At which strain along [100] under uniaxial stress does the band gap of FeSO4 (Cmcm) come to 3.806 eV, within a tolerance of 0.006 eV? This is established through calculations with LDA+U using VASP 6.6.1. The crystal structures used in these calculations had previously been relaxed with PBE. The set of permitted settings comprises -2.4, -1.2, 0, +1.2 and +2.4 % and nothing beyond these.

At 0 %, the first run produces a value of 3.782 eV.

The value falls short of the target, but one run gives no indication of the direction to take. A second run at +2.4 % gives 3.696 eV.

The last two runs, joined by a straight line, indicate the target at roughly -0.7 %. The closest setting that can be used is -1.2 %, where the result is 3.804 eV.

The value falls within the accepted tolerance, which brings the search to an end after three runs.